We want the pressure at which the density of Ti3WSi4 (Pmm2) reaches 6.386 g/cm³, within 0.010 g/cm³. PBEsol calculations in VASP 6.6.1 answer this. The runs exist for 0, 2, 4, 6 and 8 GPa, and for no other settings.

We start at 0 GPa. The result is 6.303 g/cm³.

Here pressure raises the density. Our result is too low, so 2 GPa is the sensible next step. It yields 6.380 g/cm³. We are within the tolerance now, and the search stops after two runs.